At what biaxial strain in the (0001) plane does CsLi3S2 (P-3m1) get an effective hole mass of 2.809 mₑ, within 0.020 mₑ? Calculations with PW91 in GPAW 26.7.0 answer that. The available runs are at -2, -1, 0 and +1 %, and computing at any other setting was not possible.

The first run, at 0 %, gives 2.697 mₑ.

Since the value is too low and a single point gives no direction, I tried -1 % next, which gives 2.598 mₑ.

Drawing a straight line through the last two points puts the target near +1.1 %. At +1 %, the closest setting available, the result is 2.815 mₑ.

That is within tolerance of the target, so the search stops here.